For ZnO (wurtzite), we look for the isotropic strain at which the volume per atom equals 11.75 Å³ to within 0.02 Å³. Each run uses r2SCAN in the unnamed plane-wave code. Calculations can be done at -5.03, -4.77, -2.94, -1.16, -1.02, -0.75, -0.28, 0, +0.15 and +1.2 % only, which sets the resolution of the answer.

The first run, at 0 %, gives 11.81 Å³. Setting -2.94 % is tried next and gives 10.80 Å³. The choice follows from the last result being too high, since a stretched lattice has more volume per atom. A linear estimate from the last two runs puts the target near -0.17 %. We run at -0.28 %, the closest available setting, and obtain 11.71 Å³. The search ends without a match. Settings -0.28 % and 0 % are neighbours, and their results enclose 11.75 Å³, yet both fall outside the tolerance. Closest is -0.28 % at 11.71 Å³. Linear interpolation puts the target near -0.17 %.